Effective hole mass across single layers: looking for a match

I am searching 9 single layers for an effective hole mass of 0.470 mₑ, within 0.030 mₑ, calculating one candidate at a time with LDA in FLEUR. Before these runs, the structures were relaxed with PBEsol. I collected the minimum direct gap of the candidates from earlier calculations:

| candidate | minimum direct gap (eV) |
|---|---|
| GeTe | 0.78 |
| GeSnBi4Se8 | 0.87 |
| SnTe | 0.56 |
| CaCl2 | 5.84 |
| ZrHf2S6 | 1.10 |
| GeSnBi4Te8 | 0.96 |
| Ge4TeSe3 | 0.81 |
| GeSnBi4S8 | 0.86 |
| ZrSn2S6 | 1.25 |

For single layers, earlier results suggest that when the minimum direct gap is larger, the effective hole mass is mostly larger as well. That guides my next pick.

For GeSnBi4Te8, the first candidate, the result is 0.563 mₑ. To bring the value down I chose GeTe, whose minimum direct gap of 0.78 eV is smaller. Its result is 0.078 mₑ. The result is below the target, so I picked GeSnBi4Se8, with a larger minimum direct gap of 0.87 eV. Result: 0.459 mₑ. That matches 0.470 mₑ within tolerance, so I have my crystal.